Using SIESTA 5.4.2 with PBEsol+D3(BJ), we look for the pressure at which the band gap of B2PN (Cmm2) comes to 0.49 eV, to within 0.04 eV. Geometries come from an earlier relaxation with r2SCAN+D3(BJ). At settings other than 0, 1, 2 and 4 GPa, no runs can be done.

Starting at 0 GPa yields 0.71 eV.

With the first run at a limit of the range and its value too high, the remaining choices all lie on one side. The run at 1 GPa yields 0.47 eV. This falls within the tolerance, so the search for 0.49 eV ends with two runs.